Calculations with rSCAN in GPAW determine the strain along [0001] under uniaxial stress that brings the transverse strain of GaBP2 (R3m) to -0.145 % within 0.020 %. Of all settings, only -1, -0.5, +0.5 and +1 % can be used for runs.

The first run, at -0.5 %, gives 0.099 %.

+1 % comes next, because the value is too high and a crystal that is stretched in one direction usually shrinks across it. It yields -0.190 %.

Since the target falls between the runs at -0.5 % and +1 %, +0.5 % is next. It gives -0.098 %.

The target -0.145 % lies between the results for +0.5 % and +1 %, yet both miss the tolerance. The nearest is +1 %, at -0.190 %. Interpolating linearly gives roughly +0.76 %.